Here the task is to find which strain along [010] under uniaxial stress gives AlCuAgPt (Pmmm) a Fermi velocity of 7.23 ×10⁵ m/s, within 0.01 ×10⁵ m/s, and PBEsol calculations in FLEUR do the work. The starting point is a set of structures relaxed with r2SCAN, a different method from the one behind these results. We're limited here, because the only settings available for a run are -1, -0.5, 0, +0.5 and +1 %.

Our opening run at 0 % yields 7.15 ×10⁵ m/s. That's below the target. Since one run can't tell us the direction, we add a run at +1 %, which gives 7.23 ×10⁵ m/s. This lands close enough to 7.23 ×10⁵ m/s, so we are done after two runs.